We want the strain along [111] under uniaxial stress at which GaAs (zinc blende) has a phonon-limited hole mobility at 300 K along the stress of 231.8 cm²/(V s). A deviation of up to 6.0 cm²/(V s) is acceptable. The calculations use r2SCAN in VASP 6.6.1. The mobility also draws on other calculations: HSE06 bands from VASP, and GGA electron–phonon couplings from Quantum ESPRESSO. Runs are possible only at the settings 0, +1.2, +2.4 and +3.6 %.

Step 1: run at 0 %. The value is 417.1 cm²/(V s).

The first setting lies at the end of the range. Its value is too high. So the search continues on the one side that is left, with +2.4 %. This gives 218.3 cm²/(V s).

The target lies between the results at 0 % and +2.4 %. So we try +1.2 %, which lies between them. It gives 233.1 cm²/(V s).

This is within the tolerance. The search ends here.

A finer estimate by interpolation puts exactly 231.8 cm²/(V s) at about +1.31 %.